Target: a Young's modulus of 49 GPa, within 2 GPa, among 10 crystals that contain sodium. Candidates are computed in turn with PET-OMat-S in UPET. The table lists the mean nearest-neighbour distance of each candidate, as known from earlier calculations.

\begin{tabular}{lr}
\hline
candidate & mean nearest-neighbour distance (Å) \\
\hline
NaPtGe3 (I4mm) & 2.656 \\
K3NaHg8 (P3m1) & 3.330 \\
NaSrP (P4/nmm) & 2.823 \\
NaBr (rock salt) & 3.018 \\
NaVCuN2 (P-4m2) & 2.104 \\
NaLaPt10 (P6/mmm) & 2.763 \\
K2NaWF6 (Fm-3m) & 2.320 \\
Na4PdPtC4 (P-3m1) & 1.973 \\
Na2Pt (P6\_3/mmc) & 2.926 \\
Th3Na (Cu3Au type) & 3.566 \\
\hline
\end{tabular}

For crystals that contain sodium, earlier results suggest that the Young's modulus is mostly lower where the mean nearest-neighbour distance is larger, so the choice follows the mean nearest-neighbour distance.

First candidate: K3NaHg8, with a Young's modulus of 15 GPa.

To go up, the next choice is NaBr, whose mean nearest-neighbour distance of 3.018 Å is smaller. It gives 29 GPa.

The linear estimate from the last two results is a mean nearest-neighbour distance of about 2.572 Å. The closest remaining candidate is NaPtGe3, at 2.656 Å: 37 GPa.

A straight line through the last two results puts the target at a mean nearest-neighbour distance of about 2.113 Å. Of those left, NaVCuN2 comes nearest (2.104 Å) and gives 87 GPa.

This is too high. The next candidate should have a larger mean nearest-neighbour distance. K2NaWF6, at 2.320 Å, gives 50 GPa.

This crystal fits the target, so the search stops here.